# Selecting among sheets that contain zirconium by band gap

Among 11 sheets that contain zirconium, one with a band gap of 0.71 eV is wanted, to within 0.03 eV. The band gap is obtained for each candidate in turn with PBE+D3(BJ), using VASP 6.6.1. Previous calculations give the mean nearest-neighbour distance for each of the candidates. These values are set out in the table that follows.

```
candidate           form  mean nearest-neighbour distance (Å)
Zr2Se3S         2 layers                                 2.62
Zr2HfTiS8       2 layers                                 2.43
ZrHfTe2Se2      3 layers                                 2.74
ZrHfTeSe3       3 layers                                 2.70
ZrHfTaSe6       2 layers                                 2.62
ZrPtTeSe3       2 layers                                 2.59
ZrHf4Se10   single layer                                 2.67
ZrTiSn2S8       2 layers                                 2.47
ZrHfN2Cl2       3 layers                                 2.33
ZrPCl           3 layers                                 2.58
ZrPtP2F2    single layer                                 2.15
```

Previous work on sheets that contain zirconium shows that a larger mean nearest-neighbour distance usually goes with a smaller band gap. Within sheets that contain zirconium, this serves as a guide when choosing which candidate to calculate. Beginning with ZrHfTe2Se2, the result is 0.00 eV. This is too low, so the next candidate has a smaller mean nearest-neighbour distance: ZrPCl, with 2.58 Å. It gives 0.71 eV. The crystal sought has therefore been found, after two runs.